The question here is the biaxial strain in the (001) plane at which the density of InSb (I-4m2) comes to 6.993 g/cm³, within 0.010 g/cm³. It is answered by calculations with PET-MAD-S 1.6 in UPET. Calculations can be done at -0.8, 0, +0.8 and +1.6 % and at no other setting.

The search begins at +0.8 %, with a result of 7.061 g/cm³. It is known that stretching a crystal usually lowers its density. With the current value too high, the search continues at +1.6 %, which yields 6.992 g/cm³. The result lies close enough to 6.993 g/cm³, so the search stops after two runs.